The task is to find one of 12 films with (110) faces whose ionisation energy is 3.742 eV, within 0.090 eV. The ionisation energy is obtained from calculations with PBE in VASP 6.6.1, made for a single candidate at a time. For each of the candidates, the band gap has been determined in previous calculations. The values are as follows.

```
candidate       crystal structure                     film  band gap (eV)
MgZnO2(110)                P4/mmm                    4.3 Å           1.18
YSc2In2N5(110)               I4mm                    4.7 Å           0.18
ZnO(110)              zinc blende                    4.9 Å           1.50
CaZn2CdO4(110)                  –   9 Å, Ca at the surface           0.25
CsKTe3(110)                Cmc2_1                   13.9 Å           0.67
Cs2ScInF6(110)              Fm-3m                    6.7 Å           4.22
Cd3TeSe2(110)                   –  13 Å, Te at the surface           0.89
CsTlICl(110)                 P4mm                    7.0 Å           3.34
SiSe2(110)                  I-42d                    8.5 Å           1.86
CsI(110)                rock salt                   13.9 Å           3.39
ZrSnSe4(110)                 Imma                    8.2 Å           0.40
LiI(110)                rock salt                    4.3 Å           3.93
```

Among films with (110) faces, a larger band gap has mostly gone together with a higher ionisation energy in earlier results. The search makes use of this tendency.

The search starts with Cs2ScInF6(110), and the result is 5.745 eV.

The value is above the target, and the next candidate is therefore CsKTe3(110), whose band gap of 0.67 eV is smaller. Its result is 4.304 eV.

As the last result is too high, we move to YSc2In2N5(110), whose band gap is smaller at 0.18 eV, and obtain 3.707 eV.

This meets the target 3.742 eV within the tolerance, and the search among the crystals concludes after three runs.